**A search over pressure for a chosen volume per atom of ZnBeS2 (P-4m2)**

The aim was to find the pressure at which the volume per atom of ZnBeS2 (P-4m2) reached 16.14 Å³, within 0.05 Å³. This was done with PBEsol calculations in Quantum ESPRESSO. The calculations were restricted to the settings 0, 1.5, 3 and 6 GPa, and no other values were accessible.

The search began at 1.5 GPa, which gave 16.28 Å³. At this stage the result was too high. It is known that pressure lowers the volume per atom, so the search moved to 6 GPa. There the value was 15.58 Å³. A linear estimate from the last two runs put the target at about 2.4 GPa, so the next run was made at the nearest available setting, 3 GPa. It gave 16.03 Å³. The target of 16.14 Å³ lay between the results for 1.5 GPa and 3 GPa, which were neighbouring settings, but neither result was within the tolerance. The closer of the two was 3 GPa, with 16.03 Å³. A straight line between the two results reached the target at about 2.3 GPa.